A crystal with a Debye temperature of 348 K, within a tolerance of 20 K, is sought among 14 crystals that contain aluminium. Calculations are performed one crystal at a time, with PET-OMAD-S in UPET. For each candidate, the volume per atom has been obtained in earlier calculations. These values are listed here.

| candidate | volume per atom (Å³) |
|---|---|
| TiAl2 (Cmcm) | 15.81 |
| Al2GaAg3S6 (P31m) | 18.05 |
| Al2Pt (antifluorite) | 17.07 |
| Sc4AlN5 (I4/mmm) | 10.66 |
| AlGaInB5N8 (Pm) | 8.22 |
| HfAlIrRu (F-43m) | 15.05 |
| Ta6AlSiC4 (P-6m2) | 12.85 |
| Y6ScAlN8 (R-3m) | 13.13 |
| Al3Ga3Sb2P4 (Cm) | 22.71 |
| Sc2AlInN4 (P3m1) | 13.51 |
| Al4Bi2SbAs (P-42m) | 28.76 |
| Al2NiCu (Heusler) | 12.23 |
| AlP (rock salt) | 15.88 |
| Al2Cu (I4/mmm) | 14.13 |

Among crystals that contain aluminium, a larger volume per atom has mostly been found together with a lower Debye temperature in earlier results, and the search is guided accordingly.

The search begins with AlP, giving 523 K. Since the value was above the target, Al3Ga3Sb2P4 was tried next, with a larger volume per atom of 22.71 Å³. The result was 360 K. This crystal reproduces 348 K within the tolerance and is therefore the one that was looked for.